The task is to find, among 14 crystals that contain nickel, one whose volume per atom is 9.485 Å³ within 0.200 Å³. Candidates are calculated one by one with PBEsol, using VASP. For every candidate the mean atomic mass is known in advance. The values are given below.

| candidate | structure | mean atomic mass (u) |
|---|---|---|
| Ni2CuO4 | spinel | 34.99 |
| CoNiMo2 | P3m1 | 77.38 |
| Fe2NiCu4Pt | Amm2 | 77.46 |
| AlNi3 | P6_3/mmc | 50.77 |
| ZnNi2O4 | spinel | 35.25 |
| CoNiPt2 | R3m | 126.95 |
| Al4CoNiIr2 | Cmmm | 76.25 |
| Al3CoNiCu | P4mm | 43.69 |
| NiCu4AgSn2 | R3m | 82.27 |
| CoNi3Pt8 | Pm-3m | 149.64 |
| CoNiPd2Si2Sn2 | Pm | 78.01 |
| MnNiSb | I-4m2 | 78.46 |
| Ni3Ag4 | I4/mmm | 86.79 |
| Fe4Ni4Ir | I4/mmm | 72.26 |

Previous results for crystals that contain nickel indicate that a higher mean atomic mass mostly comes with a larger volume per atom. Candidates are chosen with this in mind.

We begin with ZnNi2O4, which gives 9.699 Å³.

With the last value too high, Ni2CuO4 is taken next, as its mean atomic mass (34.99 u) is lower. The calculation yields 9.422 Å³.

This crystal is the one sought, and the search ends after two runs.